# Adjusting strain along [100] under uniaxial stress to obtain a given transverse strain for Sr2TiNbO6 (P4/mmm)

I want to find the strain along [100] under uniaxial stress at which Sr2TiNbO6 (P4/mmm) has a transverse strain of −0.487 %, within 0.070 %. For this, I run SevenNet-0 calculations in SevenNet. The protocol allows runs at -3, -1.5, +1.5 and +3 % and at no other settings.

At −1.5 %, the first calculation yields 0.397 %. So far the value is too high. It is known that a crystal that is stretched in one direction usually shrinks across it. I therefore choose +1.5 % as the next setting and obtain −0.355 %.

The last step went the right way, but not far enough. I go on to +3 % and obtain −0.680 %. No available setting meets the tolerance. The target of −0.487 % lies between the results for +1.5 % and +3 %, which are neighbouring settings, but neither result is close enough. The closer of the two is +1.5 %, at −0.355 %. A straight line between the two results reaches −0.487 % at about +2.1 %.

The following table records each of the runs above, in the order in which they were made.

| strain (%) | transverse strain (%) |
|---|---|
| −1.5 | 0.397 |
| 1.5 | −0.355 |
| 3 | −0.680 |